Searching crystals that contain silicon for a wanted bulk modulus

Suppose we need a bulk modulus of 75 GPa, within 7 GPa, and have 8 crystals that contain silicon to choose from. Using MACE-MPA-0 in MACE, we calculate the bulk modulus of one candidate after another.

We start from the volume per atom values of the candidates, which come from earlier calculations:

```
candidate,structure,volume per atom (Å³)
Si6SnC,R3m,18.91
Zn3CdSiSnO8,R3m,11.70
CoAuSi2,Pmn2_1,14.07
Zr4Si5Ge3,Cm,17.19
SrTiRu2Si2,P4mm,20.06
TiSi2GeO8,P-1,9.03
NaCdSi,P4/nmm,24.20
VWSi4,F222,13.08
```

Earlier results for crystals that contain silicon show that those with a larger volume per atom mostly have a lower bulk modulus. We use this to guide the choice. First comes NaCdSi: 33 GPa. The result is below the target, so we move to a smaller volume per atom. The crystal SrTiRu2Si2, at 20.06 Å³, gives 70 GPa. That is close enough to the target of 75 GPa, so this crystal is the answer.